**A search among phosphorus-doped crystals for a given maximum gap near the Fermi level**

To find a crystal among 16 phosphorus-doped crystals whose maximum gap near the Fermi level equals 0.8 eV within 0.1 eV, we calculated the maximum gap near the Fermi level candidate by candidate using r2SCAN+rVV10 in the unnamed code. The table below lists the change in volume per atom of each candidate, as known from earlier calculations.

| candidate | crystal structure | defect | change in volume (%) |
|---|---|---|---|
| MgZn3O4 | P-4m2 | P-doped, cell of 32 atoms | 3.5 |
| CuInS2 | I-42d | P-doped, cell of 32 atoms | 0.1 |
| Mo3TeSeS4 | Cm | P-doped, cell of 45 atoms | -0.9 |
| Ge4SnTe4Se | R3m | P-doped, cell of 30 atoms | -3.4 |
| Al6Ge5 | R-3c | P-doped, cell of 66 atoms | -0.4 |
| Sc2O3 | C2/m | P-doped, cell of 45 atoms | 2.9 |
| Si2Ge | P3m1 | P-doped, cell of 54 atoms | -0.5 |
| Ga2In2TeSe3 | Cm | P-doped, +1% biaxial strain in the (100) plane, cell of 32 atoms | -1.7 |
| BaGeB2O6 | R-3 | P-doped, cell of 40 atoms | 3.7 |
| Y2O3 | P-3m1 | P-doped, cell of 45 atoms | 3.1 |
| HfCu2Se3 | C2/m | P-doped, cell of 24 atoms | -1.6 |
| Ni2SiO4 | spinel | P-doped, cell of 56 atoms | 0.2 |
| ZnTe | zinc blende | P-doped, cell of 32 atoms | 1.3 |
| BiFeO3 | R3c | P-doped, cell of 40 atoms | 1.0 |
| ZnHgS2 | P3m1 | P-doped, cell of 36 atoms | -0.1 |
| WMo2Te4Se2 | P3m1 | P-doped, cell of 63 atoms | -0.5 |

Among phosphorus-doped crystals, earlier results indicate that a larger change in volume per atom is mostly accompanied by a larger maximum gap near the Fermi level. This relation was used to select the next candidate. We began with P-doped BiFeO3, for which the calculation yields 1.8 eV. This is above the target, so we turned to a crystal with a smaller change in volume per atom, namely P-doped Ga2In2TeSe3 (-1.7 %), which gives 0.4 eV. A straight line through the last two results puts the target at a change in volume per atom of about -0.9 %. Of the candidates left, P-doped Mo3TeSeS4 comes nearest, with -0.9 %. It gives 0.8 eV. Its value matches the target of 0.8 eV within the tolerance, so this is the crystal that was sought.